At what pressure does AlP (wurtzite) reach a maximum zone-centre phonon frequency without LO shift of 442 cm⁻¹, to within 1 cm⁻¹? I run PBEsol calculations in VASP to answer that. The available runs cover 0, 0.5, 1 and 1.5 GPa, with nothing in between.

My first run is at 0 GPa. It gives 433 cm⁻¹. A value below the target came from the very first run, which used an extreme setting. Only the settings on the opposite side are left, and 0.5 GPa is tried next, giving 436 cm⁻¹.

The linear estimate from the last two runs puts the target at about 1.50 GPa. At 1.5 GPa, the closest setting I can use, the value is 442 cm⁻¹. This lies within the tolerance, so I stop the search.